### Search for a chosen volume per atom among crystals of space group Pmm2

Calculations with GFN1-xTB in tblite 0.8.0 search 13 crystals of space group Pmm2 for a volume per atom of 22.828 Å³, within 0.600 Å³. One candidate is calculated at a time.

For all candidates, the mean atomic mass is known in advance. The values are as follows.

| candidate | mean atomic mass (u) |
|---|---|
| GeSn | 95.7 |
| AlGa5As4P2 | 61.4 |
| Si5Sn3 | 62.1 |
| Ga5SbAs6 | 76.7 |
| NbMo3S8 | 53.1 |
| B4SbAsP2 | 37.7 |
| Al3InAsP3 | 45.5 |
| ZrW3Se8 | 106.2 |
| In6AsP5 | 76.6 |
| Ga4SbAs3 | 78.2 |
| TaW3S8 | 82.4 |
| In4SbAs2P | 95.2 |
| AlB7P4N4 | 17.7 |

Earlier results for crystals of space group Pmm2 suggest a rule. A higher mean atomic mass mostly comes with a larger volume per atom. Candidates were chosen with this in mind.

The first calculation, for GeSn, gives 28.335 Å³. The result is too high. The next crystal, In6AsP5, has a lower mean atomic mass of 76.6 u. It yields 26.831 Å³. By a linear estimate, the target lies at a mean atomic mass of about 25.8 u. The nearest candidate left is AlB7P4N4 (17.7 u). It gives 12.687 Å³. A straight line through the last two results puts the target at a mean atomic mass of about 59.9 u. Of the remaining candidates, AlGa5As4P2 comes nearest, with 61.4 u. It gives 23.085 Å³. This crystal is the one sought. The search needed four runs in total.